Which thickness of a film with (110) faces gives NiO (rock salt) a mean nearest-neighbour distance of 1.971 Å, within 0.001 Å? To find out, we calculate the mean nearest-neighbour distance with PET-OMAD-S in UPET at several settings. We can carry out runs at 4.3, 5.7, 7.2 and 8.6 Å and at no other settings.

Starting at 8.6 Å, we find 1.976 Å.

Starting at an end of the range gave a value that was too high. That leaves a single direction to search in, and the next choice is 7.2 Å. It yields 1.971 Å.

That is close enough to the target of 1.971 Å, so we stop.